A target mean nearest-neighbour distance of 1.464 Å, with a tolerance of 0.002 Å, is set for BN (R3m). The required biaxial strain in the (0001) plane is located by calculations with rev-vdW-DF2 in VASP. Runs are possible only at the following settings: -1, 0, +1 and +2 %.

A value of 1.450 Å results from the initial run at 0 %.

The value obtained so far is too low. Since stretching a crystal usually moves its atoms apart, +1 % was run next, and 1.464 Å was obtained. The tolerance is met, and the search is concluded after two runs.